Locating a desired Debye temperature among crystals that contain cadmium

The aim was to identify which of 11 crystals that contain cadmium had a Debye temperature of 247.1 K within 4.0 K. Candidates were calculated one after the other with r2SCAN in GPAW 26.7.0. For each candidate, the mean nearest-neighbour distance had been obtained in earlier calculations. These values are shown below.

```
candidate,structure,mean nearest-neighbour distance (Å)
ZnAlCdAgS4,I-4,2.343
InCd2CuS4,I-42m,2.401
CdO,zinc blende,2.197
Cd4TeSeS2,P3m1,2.605
ZnCdTe2,P3m1,2.694
Zn2Cd2SeS3,P3m1,2.417
Ga2CdGeAs4,I-42m,2.469
Zn2CdSe3,P3m1,2.476
ZnCdSeS,Pmm2,2.431
ZnCd3Te2SeS,Pm,2.599
CdTe,P3_121,2.863
```

Earlier results for crystals that contain cadmium showed that those with a larger mean nearest-neighbour distance mostly had a lower Debye temperature. This trend guided the choice of candidates.

The search started with ZnCdTe2 and obtained 188.8 K. This result was too low, so a crystal with a smaller mean nearest-neighbour distance was taken next: ZnCdSeS, with 2.431 Å, gave 247.3 K. The result met the target of 247.1 K within the tolerance, and this crystal was taken as the one sought.